This study identifies, by calculation, the thickness of a film with (11-20) faces required for the surface energy of AlTlAsP (P3m1) to equal 0.446 J/m² within 0.003 J/m². All runs use r2SCAN as implemented in GPAW 26.7.0. No settings other than 6.2, 8.2, 10.3 and 12.3 Å were included in the calculations.

The search begins at 10.3 Å, where the value is 0.439 J/m². The value is too low. Since one run alone does not show which way to proceed, a further run is made at 6.2 Å, which yields 0.527 J/m². The runs at 6.2 Å and 10.3 Å lie on either side of the target, so 8.2 Å is tried next and yields 0.447 J/m². This value meets the target within the tolerance, and no further calculations are required.